Which of the crystals of three elements has the wanted longitudinal speed of sound

Goal: find among 13 crystals of three elements one with a longitudinal speed of sound of 9.357 km/s within 0.100 km/s. Candidates are calculated one after another using MACE-MPA-0 in MACE. For each candidate, the mean nearest-neighbour distance is already known from earlier calculations. The values are:

```
candidate,structure,mean nearest-neighbour distance (Å)
ScZnAu6,C2/m,2.8807
Co2RhMo,P4/mmm,2.6165
Nb2FeRu,P4/mmm,2.6922
BeAl2O4,P2_1/m,1.7192
Ni3RuSi8,Cmmm,2.3692
LaEuO3,P3m1,2.3997
AlCo4Ge3,R3,2.3714
CoPd3Si8,Pmmm,2.3987
NiPtSi,half-Heusler,2.3959
Ta3Nb2C5,Cm,2.2633
Fe2PdPt,Pmmm,2.6931
ZrNb3O8,Pmmm,2.0554
LiInPt2,P4/mmm,2.7979
```

Known trend for crystals of three elements: as mean nearest-neighbour distance rises, longitudinal speed of sound mostly falls. The choice of candidates follows this.

Starting candidate: Ni3RuSi8, with 6.457 km/s. That is too low. Next comes a crystal with a smaller mean nearest-neighbour distance: ZrNb3O8, at 2.0554 Å. It gives 7.409 km/s. Too low. So the next pick has a smaller mean nearest-neighbour distance. BeAl2O4, with 1.7192 Å, gives 9.347 km/s. With 9.347 km/s, BeAl2O4 meets the target. Three runs were needed.